At which pressure does the shortest interatomic distance of LiNbO3 (R-3c) reach 1.897 Å, within 0.005 Å? Calculations with PBE in the unnamed code answer this. We are restricted to runs at -2, -1, 0, 0.3, 1.5, 3, 5, 7.5 and 10 GPa.

The search begins with a run at 1.5 GPa, which gives 1.971 Å.

The value so far is too high. Since pressure usually brings the atoms closer together, the next setting to try is 10 GPa, which gives 1.898 Å.

Since this value lies within the tolerance, no further run is needed.